This search aimed to find the biaxial strain in the (001) plane that brings the density of LuH2 (fluorite) to 9.42 g/cm³, within 0.02 g/cm³. All runs used PET-MAD-S 1.6 in UPET 0.3.1. The possible settings were 0, +0.75, +1.5 and +2.25 %, and runs were restricted to these.

We started at 0 %, which gave 9.53 g/cm³. Because stretching a crystal usually lowers its density and the last result was too high, the next setting followed directly: +0.75 %. Its run gave 9.41 g/cm³. This was within the tolerance, so the search ended after two runs. Interpolated between the runs, exactly 9.42 g/cm³ would be reached at about +0.688 %.